## Search over pressure for a target lattice parameter a of Sn2Pb3Te3Se2 (I4mm)

The task is to find the pressure at which the lattice parameter a of Sn2Pb3Te3Se2 (I4mm) reaches 4.3840 Å, within 0.0080 Å. This is determined by calculations with PBE in VASP. Runs are limited to 0, 2, 4 and 6 GPa.

The search starts at 0 GPa, with a result of 4.5062 Å. The current result is too high. Since pressure usually shortens the lattice parameters, the next run uses 4 GPa, on the side this indicates. It gives 4.3882 Å. The deviation from the target is within the tolerance, which ends the search.